The target was a basal-plane lattice thermal conductivity at 300 K of 30.6 W/(m K), within 3.0 W/(m K), among 11 crystals of space group R3m. Each candidate was calculated separately with PBEsol in VASP 6.6.1. The known values of mean atomic mass for the candidates were:

| candidate | mean atomic mass (u) |
|---|---|
| AlGaSbAs | 73 |
| Mg2Cd2HgTe5 | 111 |
| Al2GaInN4 | 37 |
| AlInO3 | 38 |
| AlGa2In2Sb5 | 100 |
| Si3Ge4Sn | 62 |
| ScAl2GaN4 | 28 |
| AlSiP | 29 |
| GaAl3As4 | 56 |
| GeSe | 76 |
| In5SbAs3P | 95 |

Earlier results for crystals of space group R3m had shown that those with a higher mean atomic mass mostly had a lower basal-plane lattice thermal conductivity at 300 K. This guided the choice of candidates.

The search started with AlGaSbAs, for which the result was 22.7 W/(m K). The result fell short of the target, and Si3Ge4Sn, whose mean atomic mass was 62 u, was chosen for its lower mean atomic mass. It gave 32.1 W/(m K). With this result, the crystal that had been sought was found after two runs.